## Candidates among crystals of space group P1 for a chosen band gap

The search covers 8 crystals of space group P1, and ends when a candidate with a band gap of 2.01 eV, within 0.09 eV, is found. Each HSE06@PBE calculation is done in GPAW 26.7.0. These calculations start from structures that had already been relaxed with PBEsol. The table below gives the known mean atomic mass of every candidate.

```
candidate      mean atomic mass (u)
GaInAu2S6                      77.1
La3Y3TaNbO14                   53.7
La3Y3TaNbSe14                  93.8
Al2GaAs2P                      50.8
La3Y3TaNbS14                   63.9
AlGa6InO12                     37.6
Na4ZrSnSe6                     64.6
Al2Ga3InAs2N4                  48.7
```

Candidates are picked using a trend seen in earlier results for crystals of space group P1, where a higher mean atomic mass mostly goes with a smaller band gap.

1. The first candidate is La3Y3TaNbSe14, with a band gap of 1.61 eV.
2. This is too low, so a crystal with a lower mean atomic mass is tried next: GaInAu2S6, whose mean atomic mass is 77.1 u. It gives 2.06 eV.

With this result the crystal sought has been found, and the search ends.